Which of 15 crystals with the Heusler structure has a volume per atom of 15.33 Å³, within 0.30 Å³? To find out, the volume per atom is calculated with r2SCAN in VASP, one candidate at a time. For each candidate, the table below gives its mean atomic mass, which is known beforehand.

| candidate | mean atomic mass (u) |
|---|---|
| Al2PtIr | 110 |
| TiTaNb2 | 104 |
| Lu2NiIr | 150 |
| LiCo2Ge | 49 |
| Mg2AgAu | 88 |
| NaLi2P | 17 |
| CuAu2Sn | 144 |
| MnAlRu2 | 71 |
| CoAg2Sn | 98 |
| Mg2PdPt | 88 |
| MnCo2Si | 50 |
| MnGaPd2 | 84 |
| Li2InCd | 60 |
| FeCo2Ge | 62 |
| CuPd2Sn | 99 |

The search is guided by earlier results for crystals with the Heusler structure, in which a higher mean atomic mass usually came with a larger volume per atom.

The search starts with CoAg2Sn, whose volume per atom turns out to be 16.96 Å³.

Since the result is too high, the search turns to MnAlRu2, whose mean atomic mass is lower at 71 u. Its result is 13.18 Å³.

The result lies below the target. We move to a crystal with a higher mean atomic mass, Mg2PdPt (88 u), and get 15.51 Å³.

The value lies within the tolerance, which makes this crystal the answer to the search.